Among 10 crystals with the zinc-blende structure, a crystal is sought whose band gap is 1.080 eV, within 0.050 eV. Each candidate is calculated in turn with LDA, using Quantum ESPRESSO 7.5. The following table lists the mean atomic mass of each candidate, which is already known.

```json
[
  {"candidate": "WC", "mean atomic mass (u)": 97.93},
  {"candidate": "CdS", "mean atomic mass (u)": 72.23},
  {"candidate": "SiGe", "mean atomic mass (u)": 50.36},
  {"candidate": "ZrN", "mean atomic mass (u)": 52.62},
  {"candidate": "HfN", "mean atomic mass (u)": 96.25},
  {"candidate": "MoC", "mean atomic mass (u)": 53.98},
  {"candidate": "BAs", "mean atomic mass (u)": 42.87},
  {"candidate": "SiC", "mean atomic mass (u)": 20.05},
  {"candidate": "BSb", "mean atomic mass (u)": 66.28},
  {"candidate": "BP", "mean atomic mass (u)": 20.89}
]
```

Among crystals with the zinc-blende structure, a higher mean atomic mass has in earlier results mostly gone with a smaller band gap. The search makes use of this.

For the first candidate, MoC, the band gap is found to be 0.000 eV.

The value lies below the target. The next candidate has a lower mean atomic mass: SiC, at 20.05 u, which gives 1.310 eV.

Drawing a straight line through the two latest results gives a mean atomic mass of about 26.01 u. BP, with 20.89 u, is closest among those left and yields 1.146 eV.

The result exceeds the target, so the search turns to a higher mean atomic mass. With BAs, whose mean atomic mass is 42.87 u, the value is 1.107 eV.

This matches the target of 1.080 eV within the tolerance, so the search is complete.